The aim is a density of 2.2 g/cm³ (within 0.1 g/cm³) among 13 crystals that contain aluminium. GFN1-xTB calculations in tblite treat one candidate at a time. Below, the candidates are listed with their known mean atomic mass.

```
candidate    structure  mean atomic mass (u)
AlGa3SbAs3          Pm                    73
AlB7P8            Imm2                    22
AlGa3As3P           Pm                    61
Al4As3P          P-43m                    45
AlGa2In2P5          C2                    55
Al4BiAs3          P3m1                    68
Al3In3AsP5        P3m1                    55
AlGa3As2P2        Fmm2                    56
AlGaInAs3         Fdd2                    73
Al4Ga2As4PN       C222                    49
AlGa4SbAs4       I-4m2                    73
Al2AsP              Pm                    40
AlIn4As2P3         R3m                    73
```

The choice of candidates relies on a trend from earlier results for crystals that contain aluminium: a higher mean atomic mass mostly goes with a higher density.

For AlGa3SbAs3, the first candidate, the calculated density is 4.9 g/cm³. Next is AlB7P8, whose mean atomic mass of 22 u is lower. Its result is 2.2 g/cm³. With this, the crystal sought is found after two runs.